Runs with PBE+D3(BJ) in GPAW 26.7.0 determine at which strain along [11-20] under uniaxial stress the minimum direct gap of In2SeS (P-6m2) equals 0.60 eV, within 0.01 eV. The available runs cover -1.5, -1, -0.5 and 0 % and no other settings.

At 0 %, the first calculation yields 0.50 eV. Because the first run already sits at an extreme setting and its value is too low, the search can only move in one direction. The next run takes -1 % and yields 0.56 eV. A straight line through the last two runs reaches the target at about -1.67 %. The nearest available setting is -1.5 %, which gives 0.59 eV. The target of 0.60 eV is met within the tolerance, so no further run is needed.